The question here is which share of Ge replaced by Sn gives ZnGeO3 (Ibam) a volume per atom of 15.30 Å³, within 0.10 Å³. We calculate the volume per atom with rigid-ion Morse, using LAMMPS. Only the settings 0, 25, 50 and 75 % are open to us for calculations.

We start at 75 % and obtain 16.00 Å³.

I start at one end of the range, and the result is too high. This leaves settings on one side only. With 25 %, the value becomes 14.46 Å³.

The last two runs suggest, by a straight line, that the target lies at about 52 %. We therefore run at 50 %, the closest available choice, and get 15.29 Å³.

This lies within the tolerance of the target, so the search ends after three runs.

The following table summarises each run of this search in the order it takes place.

| share replaced (%) | volume per atom (Å³) |
|---|---|
| 75 | 16.00 |
| 25 | 14.46 |
| 50 | 15.29 |